We search for the strain along [11-20] under uniaxial stress at which the volume per atom of Ge2Sb2Te5 (P-3m1) reaches 32.044 Å³ within 0.020 Å³, using optB88-vdW calculations in CP2K. The available settings are limited to -2, -1, 0, +1 and +2 %.

Our starting point is 0 %, with a result of 31.810 Å³. So far the result is too low. From physics, stretching a crystal usually gives it more volume. This points to +2 %, and the run gives 32.057 Å³.

The search therefore ends after two runs, since the result falls within the tolerance. Interpolation between the runs gives about +1.89 % as the setting for exactly 32.044 Å³.